# Finding a wanted longitudinal speed of sound among crystals that contain arsenic

This section searches 10 crystals that contain arsenic for a crystal with a longitudinal speed of sound of 5.535 km/s, allowing a deviation of 0.060 km/s. Calculations with r2SCAN in the unnamed code are carried out for one candidate after another. From earlier calculations, the volume per atom is known for every candidate. The values are shown below.

| candidate | structure | volume per atom (Å³) |
|---|---|---|
| GaAlAs2 | P-4m2 | 22.83 |
| Al5Sb4As | I-4 | 28.02 |
| MgSiSbAs | I2_12_12_1 | 26.61 |
| AlIn3As3N | P3m1 | 23.58 |
| In6Sb3AsP2 | Pmm2 | 30.71 |
| Mo2SbAs | P-6m2 | 17.84 |
| AlGaIn2AsP3 | Cm | 23.55 |
| AlGa4InAs3P3 | P1 | 22.37 |
| Cs3Rb2Ca2As3 | Imm2 | 38.16 |
| Ga3BiAs2 | I-4m2 | 25.61 |

In earlier results for crystals that contain arsenic, those with a larger volume per atom mostly had a lower longitudinal speed of sound. The search relies on this trend when choosing candidates.

The calculation for Mo2SbAs, the first candidate, gives 5.774 km/s. The result lies above the target, so the search turns to AlGa4InAs3P3, whose volume per atom of 22.37 Å³ is larger. Its calculated value is 5.523 km/s. This crystal meets the target of 5.535 km/s within the tolerance, and the search ends after two runs.